### Finding the pressure that gives Ir (fcc) a chosen melting point

Target: a melting point of 2906 K for Ir (fcc), within 30 K. The setting to vary is the pressure. All runs use r2SCAN in VASP 6.6.1. A machine-learned potential gave a first melting point, which was then corrected to r2SCAN. Settings are fixed in advance. They are 0, 4, 8 and 12 GPa, and runs are possible at these only.

The first run is at 0 GPa. It gives 2352 K. The first run used the setting at one end of the range. Its value was too low. Only settings on one side remain. The next run uses 4 GPa. It gives 2508 K. A straight line through the last two runs reaches the target at about 14.2 GPa. The nearest available setting is 12 GPa. It gives 2922 K. This is within the tolerance. The search ends.